For MgSn5O6 (Cm), the pressure was sought at which the density equalled 6.740 g/cm³ to within 0.050 g/cm³. The density was calculated with r2SCAN+D3(BJ) using VASP 6.6.1. Only the settings 0, 3, 6 and 9 GPa were accessible to the calculations.

A first calculation was carried out at 0 GPa and gave 5.819 g/cm³. The current value was too low, and because pressure raises the density, the search turned to the side this implied. At 6 GPa the result was 6.530 g/cm³. Drawing a straight line through the two most recent results gave an estimate of about 7.8 GPa. At 9 GPa, the nearest setting available, the value was 6.769 g/cm³. This met the target of 6.740 g/cm³ within the tolerance, and no further runs were made.